### Value of strain along [110] under uniaxial stress giving a required mean nearest-neighbour distance for TiCr2WC2 (P4mm)

For TiCr2WC2 (P4mm), the strain along [110] under uniaxial stress is varied until the mean nearest-neighbour distance is 1.9743 Å within 0.0006 Å. All runs use PBEsol in VASP. Calculations can be run at -1.5, -0.75, 0, +0.75 and +1.5 % only.

The search starts at 0 %, with a result of 1.9804 Å. Too high, with no direction known from one run. A second run at +1.5 % yields 1.9746 Å. The result is within the tolerance, and the search stops.